**Searching crystals that contain palladium for a given mean nearest-neighbour distance**

The task is to find, among 10 crystals that contain palladium, a crystal with a mean nearest-neighbour distance of 2.556 Å within 0.020 Å. We use PBE in SIESTA and treat the candidates one by one.

The following table lists the mean atomic mass of each candidate, which is known beforehand.

```
candidate    structure  mean atomic mass (u)
AuPd              R-3m                151.69
Co6PdPtSi8          R3                 54.99
Ni3Pd       Cu3Au type                 70.62
Co2Ni4PdPt        Pmmm                 81.77
PdTe         NiAs type                117.01
Fe3PdPt           P4mm                 93.81
CuPd2Sn         P2_1/m                 98.77
AuPd5Sn2          Amm2                120.81
Fe2Ni4PdPt        Pmmm                 81.00
Au2PdPbO4        I-4m2                 96.44
```

For crystals that contain palladium, previous results indicate that mean atomic mass and mean nearest-neighbour distance mostly rise together, so that a higher mean atomic mass points to a larger mean nearest-neighbour distance. This serves as a guide in the search.

A first calculation, for AuPd5Sn2, returns 2.835 Å. We are above the target and move to Co2Ni4PdPt, whose mean atomic mass of 81.77 u is lower. This gives 2.571 Å. With this crystal the search reaches its goal. It takes two runs in all.